### Candidate search by bulk modulus across crystals with the cubic perovskite structure

Using UPET with PET-OMat-S, 14 crystals with the cubic perovskite structure are screened one at a time for a bulk modulus of 133.53 GPa, within 6.00 GPa.

Earlier calculations give the volume per atom for every candidate, as listed below.

| candidate | volume per atom (Å³) |
|---|---|
| RbCaF3 | 18.424 |
| ScTiO3 | 11.410 |
| CsBiO3 | 17.282 |
| KZnF3 | 14.094 |
| CsPbI3 | 52.310 |
| LaTlO3 | 15.931 |
| KNiF3 | 13.465 |
| CaTiO3 | 11.756 |
| YVO3 | 11.771 |
| PbZrO3 | 14.677 |
| SrMoO3 | 13.446 |
| KCuH3 | 10.328 |
| CsSnBr3 | 41.110 |
| YTiS3 | 20.385 |

As earlier results for crystals with the cubic perovskite structure show, a larger volume per atom usually means a lower bulk modulus. Candidates are chosen with this in mind.

YVO3 was calculated first and gives 171.29 GPa.

That is too high, so a crystal with a larger volume per atom is next: YTiS3, with a volume per atom of 20.385 Å³. It gives 93.08 GPa.

On a linear estimate, the target corresponds to a volume per atom of about 15.930 Å³. Running LaTlO3, the closest remaining candidate at 15.931 Å³, gives 126.77 GPa.

Drawing a straight line through the last two points places the target near a volume per atom of 15.037 Å³. PbZrO3 (14.677 Å³) is nearest among those left and gives 155.23 GPa.

After four runs, the search ends without a candidate. The guiding rule and the data collected place the required volume per atom between 14.677 Å³ and 15.931 Å³, and no remaining untried candidate lies there. Closest result: LaTlO3, with 126.77 GPa.